### Adjusting biaxial strain in the (001) plane to reach a target in-plane stress in Zn2CdS3 (I-4m2)

This section finds the biaxial strain in the (001) plane at which the in-plane stress of Zn2CdS3 (I-4m2) comes to -0.7 GPa, within 0.1 GPa, using calculations with PBE in VASP. Calculations are available only at -2, -1, +1 and +2 %.

At -2 %, the first calculation gives -1.5 GPa. The value found up to this point is too low. More stretching needs more tensile stress, so the search moves to -1 %, where the result is -0.7 GPa. This meets the target of -0.7 GPa within the tolerance, which ends the search.